The aim was to find the biaxial strain in the (001) plane at which the volume per atom of Si3Sn (Fmm2) reached 24.641 Å³, within 0.020 Å³. This was done with PBEsol calculations in Quantum ESPRESSO 7.5. Runs were possible at -0.5, 0, +0.5 and +1 % and at no intermediate or further settings.

The search began at 0 %, which gave 24.505 Å³. Because stretching a crystal usually gives it more volume, and the value obtained so far was too low, the appropriate next setting was +0.5 %. It gave 24.644 Å³. That value was close enough to 24.641 Å³, and no further runs were made. In total the search took two runs.